# Finding the biaxial strain in the (100) plane that gives BaSrZr2O6 (Amm2) the wanted in-plane stress

Question: which biaxial strain in the (100) plane brings the in-plane stress of BaSrZr2O6 (Amm2) to -5.316 GPa, within 0.900 GPa? We use MACE-MPA-0 calculations in MACE to find out. You can run the calculation at -3, -1.5, +1.5 and +3 %, but at no other setting.

The first run is at +3 %. It gives 6.589 GPa. With +1.5 % we get 3.993 GPa. We chose this setting because the last value was too high and more stretching needs more tensile stress.

A straight line through the last two points crosses the target near -3.9 %. The closest setting we can run is -3 %. It gives -11.392 GPa. We draw a straight line through the last two results. It meets the target at about -1.2 %. We run at -1.5 %, the closest setting we have, and get -5.134 GPa. This is close enough to -5.316 GPa. We stop after four runs.